**Reaching a set minimum direct gap in GeO2 (rutile) by changing the biaxial strain in the (001) plane**

The question is at which biaxial strain in the (001) plane the minimum direct gap of GeO2 (rutile) reaches 1.84 eV, within 0.02 eV. We answer it with PBEsol calculations in VASP. Any run has to use one of -3.6, -2.4, -1.2 and 0 %. Settings in between are not available.

At −3.6 % the result is 1.98 eV.
The first run used an end of the available range and gave a value above the target. Only settings on one side remain, so −2.4 % is run next. It gives 1.83 eV.
This is close enough to 1.84 eV, within the tolerance. The search ends after two runs.
For exactly 1.84 eV, interpolation gives a setting of about −2.48 %.